Which of 9 crystals of space group R-3m that contain nitrogen has a basal-plane product of resistivity and mean free path of 16.2 ×10⁻¹⁶ Ω m², within 0.5 ×10⁻¹⁶ Ω m²? The basal-plane product of resistivity and mean free path is calculated with r2SCAN in the unnamed plane-wave code, one candidate at a time. Previous work has computed the volume per atom for each candidate. The table collects these values.

| candidate | volume per atom (Å³) |
|---|---|
| Lu3N2 | 16.54 |
| ScHfN2 | 11.47 |
| ScVN2 | 9.76 |
| LaHfN2 | 14.31 |
| ScTiN2 | 10.30 |
| YHfN2 | 12.88 |
| Ca2N | 23.94 |
| Al2PN | 11.83 |
| Sr2N | 29.80 |

Past calculations on crystals of space group R-3m that contain nitrogen point to a trend. A larger volume per atom mostly comes with a larger basal-plane product of resistivity and mean free path. This guides the choice of candidates.

The first candidate is Sr2N. Its basal-plane product of resistivity and mean free path comes out at 26.1 ×10⁻¹⁶ Ω m². That is too high, so the next candidate should have a smaller volume per atom. The choice is Lu3N2, whose volume per atom is 16.54 Å³. It gives 13.3 ×10⁻¹⁶ Ω m². This is below the target. A candidate with a larger volume per atom should help, and Ca2N has one, at 23.94 Å³. Its result is 22.3 ×10⁻¹⁶ Ω m². The search ends here without a match. Judging by the results so far and the rule that guided the search, the wanted crystal should have a volume per atom between 16.54 Å³ and 23.94 Å³. None of the untried candidates falls in that range. The closest result came from Lu3N2, with 13.3 ×10⁻¹⁶ Ω m².